We look for a crystal with an electron affinity of 4.11 eV, within 0.10 eV, among 13 films that contain barium. Each candidate is calculated separately with PBE, using Quantum ESPRESSO 7.5.

The band gap of each candidate is already known from earlier calculations and is listed in the table below.

| candidate | crystal structure | film | band gap (eV) |
|---|---|---|---|
| BaCl2(110) | fluorite | 7.7 Å | 4.5 |
| BaSr2PbO4(11-20) | – | 8 Å, Pb at the surface | 2.6 |
| BaPSe3(010) | P2_1/c | 8.1 Å | 0.1 |
| Ba2InBi(110) | Amm2 | 7.2 Å | 0.2 |
| BaSrH4(101) | P4/mmm | 7.1 Å | 2.0 |
| BaS2(100) | Cmmm | 8.6 Å | 1.0 |
| Ba2YNbO6(110) | Fm-3m | 9.0 Å | 2.3 |
| BaSn2PbO6(100) | I-42m | 5.8 Å | 2.0 |
| BaCSNCl(010) | P2_1/m | 9.3 Å | 4.0 |
| BaClF(100) | P4/nmm | 4.4 Å | 5.6 |
| Ba2S3(110) | I4_1md | 8.6 Å | 2.2 |
| BaAgO2(001) | Cmcm | 4.4 Å | 0.2 |
| BaCdSbF(100) | P4/nmm | 9.3 Å | 0.8 |

In earlier results for films that contain barium, candidates with a larger band gap have mostly had a smaller electron affinity. This is used here to narrow the choice. For Ba2YNbO6(110), the first candidate, the result is 2.99 eV. As the result falls short of the target, we turn to a crystal with a smaller band gap, namely BaPSe3(010) (0.1 eV), which yields 4.17 eV. Its result matches the target of 4.11 eV within the tolerance, so the search stops after two runs with this crystal.